At which thickness of a film with (11-20) faces does the electron affinity of CdZnS2 (P3m1) reach 3.854 eV, within 0.030 eV? We answer this with PBE+D3 calculations in GPAW. Structural relaxation was done separately, with PBEsol. Runs can be performed at 3.9, 5.9, 7.9 and 9.8 Å, but not at any intermediate setting.

Starting at 7.9 Å, we obtain 4.010 eV. This is too high, and one run does not show which way to go, so we try 3.9 Å, which gives 3.417 eV. With the target between the values at 3.9 Å and 7.9 Å, we run at 5.9 Å and get 3.856 eV. This lies within the tolerance, which completes the search.